Aim: a crystal among 9 crystals of space group Pmm2 with a density of states near the Fermi level of 1.059 states/eV per atom, within 0.010 states/eV per atom. Method: PBE in VASP, one candidate at a time. For each candidate the volume per atom is available from earlier calculations and is listed here.

| candidate | volume per atom (Å³) |
|---|---|
| TiNbCu2 | 14.9 |
| KYPt2P2 | 20.9 |
| Co3Rh | 11.9 |
| TiVCu2 | 13.6 |
| TiTaCu2 | 15.0 |
| Zr2TiTaSi4 | 16.7 |
| TaWMo2As4 | 16.7 |
| Pt2SiGe | 17.4 |
| ZrCu6Mo | 13.8 |

For crystals of space group Pmm2, earlier results show the volume per atom and the density of states near the Fermi level mostly moving in opposite directions: a larger volume per atom, a lower density of states near the Fermi level. I choose the candidates with this in mind. I start with Pt2SiGe. Its density of states near the Fermi level comes out as 0.543 states/eV per atom. Too low. The next candidate has a smaller volume per atom: Co3Rh (11.9 Å³). The result is 1.057 states/eV per atom. That matches the target of 1.059 states/eV per atom within the tolerance, and I stop after two runs.